This page tracks a search through 13 crystals of space group R-3m for a volume per atom of 14.64 Å³ within 0.60 Å³, with each candidate calculated separately in MACE at the MACE-MPA-0 level. For guidance, the table below gives the known mean atomic mass of each candidate.

<table>
<tr><th>candidate</th><th>mean atomic mass (u)</th></tr>
<tr><td>Al6P2C3</td><td>23.62</td></tr>
<tr><td>CoPdO2</td><td>49.34</td></tr>
<tr><td>CuAuO2</td><td>73.13</td></tr>
<tr><td>GeSnO4</td><td>42.56</td></tr>
<tr><td>HfTiS4</td><td>59.10</td></tr>
<tr><td>Pb2TeSe</td><td>155.24</td></tr>
<tr><td>Mg4InSb</td><td>55.63</td></tr>
<tr><td>NaLi6BiO6</td><td>26.40</td></tr>
<tr><td>CuPt</td><td>129.31</td></tr>
<tr><td>Y2ScAlN4</td><td>38.22</td></tr>
<tr><td>Li3NbV3O8</td><td>26.30</td></tr>
<tr><td>Zr2Hf2GeO10</td><td>51.47</td></tr>
<tr><td>LaCuO2</td><td>58.61</td></tr>
</table>

For crystals of space group R-3m, earlier results suggest that the mean atomic mass and the volume per atom mostly rise together, so those with a higher mean atomic mass tend to have a larger volume per atom. This guides the choice.

Starting with GeSnO4, the volume per atom is 25.51 Å³. Because the result is too high, we choose Al6P2C3 next, whose mean atomic mass of 23.62 u is lower. Its value is 14.40 Å³. With this result the search is complete, as this crystal is the one we set out to find.